Candidates for a target transverse speed of sound among crystals of four elements

Target: a transverse speed of sound of 1.440 km/s, within 0.080 km/s, among 13 crystals of four elements. Each candidate is calculated separately with MACE-MPA-0 in MACE 0.3.16.

For all candidates the mean atomic mass is available in advance, as listed below.

| candidate | structure | mean atomic mass (u) |
|---|---|---|
| AlGa3PN3 | P3m1 | 39 |
| YNbMn2O6 | Cc | 39 |
| Na3NbH6O7 | R3 | 16 |
| La4HfTi3O14 | R-3m | 50 |
| ScAlGa2N4 | P2/m | 33 |
| MgHg3S3O | P3m1 | 92 |
| GaSnBO4 | Pnma | 38 |
| K2ZrRuO6 | Fm-3m | 37 |
| Mn2Fe3Ni3Pt4 | Amm2 | 103 |
| GaIn5As5N | Cm | 86 |
| ScGaBi2O6 | R3 | 63 |
| Nb3Co3Ru5Mo | Pmm2 | 88 |
| Nb2VCN2 | I4mm | 46 |

For crystals of four elements, earlier results indicate that the transverse speed of sound is mostly lower when the mean atomic mass is higher. This is used to select candidates.

Run 1: Na3NbH6O7, transverse speed of sound 2.690 km/s. This is too high, so a crystal with a higher mean atomic mass is next: La4HfTi3O14, with a mean atomic mass of 50 u. It gives 3.684 km/s. With La4HfTi3O14 the result moved away from the target. The dependence on mean atomic mass is only approximate, and further candidates are tried. Since the result exceeds the target, the search turns to MgHg3S3O, whose mean atomic mass is higher, at 92 u. Its result is 1.397 km/s. This is within the tolerance of the target, so this crystal is the one sought.